The question is which of 9 crystals that contain hydrogen reaches a density of 5.346 g/cm³, with a tolerance of 0.200 g/cm³. Candidates are calculated individually with PET-OMat-S in UPET.

Each candidate's mean atomic mass is known beforehand and is given in the table below.

| candidate | structure | mean atomic mass (u) |
|---|---|---|
| SrLi2PbH6 | P4/mmm | 31 |
| SrAlSiH | P3m1 | 36 |
| NaLiH2S2 | Pccm | 16 |
| BiH3 | ReO3 type | 53 |
| FeHSe2 | Cmcm | 54 |
| BaCuH3 | cubic perovskite | 41 |
| NaHO | R3m | 13 |
| SrCaH4 | Pmn2_1 | 22 |
| LiH | rock salt | 4 |

Among crystals that contain hydrogen, a higher mean atomic mass has mostly gone with a higher density in earlier results. The choice of candidates follows this trend.

The first calculation, for SrCaH4, yields a density of 2.717 g/cm³. Since the value is below the target, a crystal with a higher mean atomic mass is chosen next. This is FeHSe2 (54 u), which gives 5.329 g/cm³. With this result the target of 5.346 g/cm³ is met, and the search stops after two runs.